We want the pressure at which CoNiRuSi6 (P3m1) has a density of 5.395 g/cm³, within 0.006 g/cm³. The calculations for this are done with PBEsol in GPAW 26.7.0. Only the settings 0, 1.5, 3 and 4.5 GPa can be used for the runs, so we have to pick from this list.

At 0 GPa, the first calculation gives 5.306 g/cm³. So far the value is too low. Here some physics helps: pressure raises the density. Following that, we try 1.5 GPa and get 5.351 g/cm³.

A linear estimate based on the last two runs points to about 3.0 GPa. At 3 GPa, the nearest available setting, the result is 5.394 g/cm³. This result is within the tolerance, and we are done after three runs.